Locating the thickness of a film with (11-20) faces at which B2SbP (P3m1) attains a prescribed mean nearest-neighbour distance

The question here is at which thickness of a film with (11-20) faces the mean nearest-neighbour distance of B2SbP (P3m1) reaches 1.9914 Å, within 0.0020 Å, and calculations with PBE in GPAW are used to answer it. At our disposal are runs at the settings 3.5, 5.2, 6.9 and 8.7 Å and at no others, and it is within this set that the answer has to be found.

The search opens with a run at 3.5 Å, which gives 1.9369 Å. The search began at an end of the available settings, where the result proved too low. With every remaining option on the opposite side, the natural next step was 5.2 Å, and it produced 1.9873 Å. This is closer, though not yet close enough, so we continue in the same direction to 6.9 Å, where the result is 1.9913 Å. The value is within the tolerance, so the search stops at this point.